### Controlling the mean nearest-neighbour distance of Cd3HgTe3S (Pm) by biaxial strain in the (100) plane

At what biaxial strain in the (100) plane does the mean nearest-neighbour distance of Cd3HgTe3S (Pm) reach 2.6652 Å within 0.0007 Å? Runs with PET-OMAD-S in UPET settle this. Calculations are available only at -0.5, 0, +0.5 and +1 %, so the answer must be chosen from these settings.

In the first run, at 0 %, the value obtained is 2.6694 Å. Because stretching a crystal usually moves its atoms apart, a value that is too high calls for a move to -0.5 %. That setting gives 2.6650 Å. This agrees with the target of 2.6652 Å within the tolerance, so the search ends after two runs. An interpolation between runs gives about -0.477 % as the setting for exactly 2.6652 Å.